Calculations with PBEsol in Quantum ESPRESSO 7.5 determine which biaxial strain in the (001) plane brings the minimum direct gap of GeO2 (rutile) to 1.62 eV, within 0.02 eV. The settings at which a run can be performed are -1.5, 0, +1.5 and +3 %, and no intermediate values are available.

At −1.5 %, the first calculation yields 1.77 eV.

Because the starting setting lies at the edge of the range and its result is too high, the remaining settings all lie on one side. Of these, +1.5 % is run next and yields 1.48 eV.

By a linear estimate through the last two points, the target lies at about +0.1 %. The next run uses 0 % and yields 1.61 eV.

With this result inside the tolerance of the target, the search is complete.